The aim is to find, among 10 point defects in crystals that contain carbon, one with a defect formation energy of −1.90 eV to within 0.20 eV. Each candidate is calculated in turn with PBEsol in Quantum ESPRESSO 7.5.

Earlier calculations already provide the outward shift of the neighbours for every candidate, listed here.

| candidate | crystal structure | defect | mean outward shift of neighbours (Å) |
|---|---|---|---|
| Hf4CN3 | R-3m | N vacancy (site 1 of 2), cell of 31 atoms | 0.04 |
| MgCO3 | R-3c | Mg vacancy, cell of 39 atoms | 0.13 |
| TaSiC2 | P3m1 | C vacancy (site 2 of 6), cell of 35 atoms | −0.20 |
| TiTaC2 | P4/mmm | C vacancy (next to 2 Ta and 4 Ti), cell of 31 atoms | 0.11 |
| TaMoC2 | P-6m2 | Mo vacancy, cell of 35 atoms | 0.16 |
| NbC | rock salt | Nb vacancy, cell of 53 atoms | 0.02 |
| Zr2CN | P4/mmm | Zr vacancy (next to 2 C and 4 N), cell of 31 atoms | 0.11 |
| Ti4CN3 | P4/mmm | N-on-C antisite, cell of 32 atoms | 0.01 |
| Ti3CN2 | P-3m1 | Ti vacancy (next to 6 N), cell of 23 atoms | 0.07 |
| Nb6CN2 | P-3m1 | N vacancy, cell of 35 atoms | 0.02 |

Candidates are chosen using a trend seen in earlier results for point defects in crystals that contain carbon. Those with a larger outward shift of the neighbours mostly show a higher defect formation energy.

The first result, for the Mo vacancy in TaMoC2, is 6.16 eV. Too high. The next choice is the N-on-C antisite in Ti4CN3, whose outward shift of the neighbours of 0.01 Å is smaller, and its result is −1.98 eV. The result is close enough to −1.90 eV, and this crystal completes the search.